Runs with PBE+D3 in GPAW were carried out on AlGaPN (P3m1) to find the pressure that gives a mean nearest-neighbour distance of 2.070 Å, within 0.001 Å. The runs are limited to 0, 1.5, 3 and 6 GPa, and no other settings can be calculated.

A first run was made at 0 GPa, giving 2.084 Å. Because pressure usually brings the atoms closer together, a value that is too high indicates on which side the next setting should lie. The run is therefore made with 1.5 GPa. It gives 2.077 Å.

A straight line through the last two runs reaches the target at about 3.0 GPa. The nearest available setting, 3 GPa, was run next and gave 2.070 Å. The value is accepted, since it falls within the tolerance of the target. The search ends after three runs.